## Selecting a crystal with a prescribed minimum direct gap from crystals that contain magnesium

Among 14 crystals that contain magnesium, the aim is to find one whose minimum direct gap equals 1.2 eV to within 0.1 eV. Candidates are calculated one after another with PBE in GPAW. Earlier calculations give the volume per atom of each candidate, listed in the following table.

| candidate | structure | volume per atom (Å³) |
|---|---|---|
| Ca2MgZn3O6 | R3 | 13.947 |
| MgCdHg2S4 | Pmm2 | 25.683 |
| MgCd3Se4 | Amm2 | 28.873 |
| Mg3CdS4 | Pm-3m | 18.685 |
| MgHg2Te3 | I-4m2 | 35.930 |
| MgZn2Se2S | I-4m2 | 23.412 |
| MgZnTe2 | Cmmm | 33.517 |
| Mg3ZnCd2Se3S3 | Cm | 25.228 |
| Mg2TeS | P4/mmm | 22.487 |
| MgZnF4 | I4_1/amd | 10.643 |
| Mg4ZnO5 | I4/m | 9.722 |
| Mg3Se2S | P3m1 | 25.557 |
| MgZnO2 | Cmmm | 12.815 |
| MgTiO3 | R3m | 12.089 |

Within crystals that contain magnesium, earlier results link a larger volume per atom to a smaller value of minimum direct gap in most cases. The candidates are chosen accordingly.

The first candidate is Mg4ZnO5, with a minimum direct gap of 3.7 eV.

This result is too high, so the next candidate has a larger volume per atom: MgCd3Se4, with 28.873 Å³. It gives 0.9 eV.

A straight line through the last two results places the target at a volume per atom of about 26.821 Å³. Of the remaining candidates, MgCdHg2S4 comes closest with 25.683 Å³, and it gives 0.7 eV.

The value for MgCdHg2S4 departs from the expected trend and moves away from the target. This shows that the volume per atom is not the sole influence. The search continues. To raise the value, the next candidate is Mg2TeS, with a smaller volume per atom of 22.487 Å³. Its result is 1.2 eV.

With this result the search for a crystal matching 1.2 eV is complete.